Searching crystals of three elements for a target formation energy

Among 11 crystals of three elements, we want the one whose formation energy lies within 0.07 eV/atom of -1.82 eV/atom. We calculate the formation energy for one candidate at a time with PBEsol, using the unnamed plane-wave code.

The table below lists the mean nearest-neighbour distance of each candidate, taken from earlier calculations.

| candidate | structure | mean nearest-neighbour distance (Å) |
|---|---|---|
| TaNbSi2 | R-3m | 2.55 |
| TiInN2 | P4/mmm | 2.20 |
| Si5GeSn2 | Cmm2 | 2.44 |
| Li3SbO4 | I4/mmm | 2.01 |
| WGeO5 | Amm2 | 1.86 |
| Sc3TiN4 | Pm-3m | 2.20 |
| LaAlSi2 | P-3m1 | 2.62 |
| CaMg3Se4 | Cm | 2.59 |
| InCuTe2 | R-3m | 2.82 |
| CuAg2Sn | Pm | 2.80 |
| Pd2SiGe | P2_1 | 2.48 |

For crystals of three elements, previous results indicate that the formation energy mostly rises with the mean nearest-neighbour distance: a larger mean nearest-neighbour distance tends to mean a higher formation energy. The choice of candidate follows this trend.

Starting with Si5GeSn2, we obtain 0.10 eV/atom. Since the value is too high, the next choice is WGeO5, whose mean nearest-neighbour distance of 1.86 Å is smaller. It yields -1.77 eV/atom. This crystal falls within the tolerance of the target, so the search ends with it.